This entry searches 14 crystals of two elements for one with an effective electron mass of 0.365 mₑ, within 0.010 mₑ. Each candidate is calculated in turn with PW91 in VASP 6.6.1. Earlier calculations already give the band gap for every candidate, as listed here.

| candidate | structure | band gap (eV) |
|---|---|---|
| BeTe | zinc blende | 2.03 |
| Nb2O5 | C2/m | 2.13 |
| PbTe | rock salt | 0.81 |
| Al2O3 | R3m | 4.06 |
| CdSe | zinc blende | 0.48 |
| SiGe | R-3m | 0.37 |
| Li2Se | antifluorite | 2.99 |
| AlN | zinc blende | 3.34 |
| GeTe | R3m | 0.58 |
| ZnSe | zinc blende | 1.14 |
| GeO2 | rutile | 1.05 |
| Si3Ge | P3m1 | 0.43 |
| GaN | zinc blende | 1.56 |
| PbSe | rock salt | 0.39 |

For crystals of two elements, earlier results point to a simple pattern: the band gap and the effective electron mass tend to rise together. A larger band gap mostly means a larger effective electron mass, and the choice follows from that. The first crystal calculated is GeO2. Its effective electron mass is 0.199 mₑ. To bring the value up, a crystal with a larger band gap is needed. BeTe, with a band gap of 2.03 eV, gives 0.374 mₑ. This is the crystal that was being looked for, so the search ends here.